### Search for the share of Sn replaced by Ge at which HfNiSn (half-Heusler) reaches a target entropy at 298 K

Which share of Sn replaced by Ge gives HfNiSn (half-Heusler) an entropy at 298 K of 33.1 J/(K·mol of atoms), within 0.1 J/(K·mol of atoms)? This is determined with PBEsol in VASP. Calculations can be run at 0, 25, 50, 75 and 100 % only.

A first run at 50 % yields 31.9 J/(K·mol of atoms). This is too low, and one run does not show which way to go. A second run at 25 % gives 32.5 J/(K·mol of atoms). The step moved toward the target but fell short. At 0 % the result is 33.0 J/(K·mol of atoms). This meets the target within the tolerance. The search ends after three runs.

The following table collects the runs in the sequence in which they were performed.

| share replaced (%) | entropy at 298 K (J/(K·mol of atoms)) |
|---|---|
| 50 | 31.9 |
| 25 | 32.5 |
| 0 | 33.0 |